# Finding the biaxial strain in the (110) plane that gives La2CuO4 (I4/mmm) the wanted volume per atom

Target for La2CuO4 (I4/mmm): a volume per atom of 13.50 Å³, within 0.03 Å³. I change the biaxial strain in the (110) plane and calculate each setting with PET-MAD-S 1.6 in UPET 0.3.1. Runs are possible at 0, +1.2, +2.4 and +3.6 % and at no other setting.

Starting at 0 %, I get 13.33 Å³. The current value is too low, and stretching a crystal usually gives it more volume. That points me to +2.4 %, which came out at 13.69 Å³. By a straight line through the last two results, the target lies at about +1.1 %. I ran the nearest setting, +1.2 %, and got 13.51 Å³. Close enough to 13.50 Å³. Search done.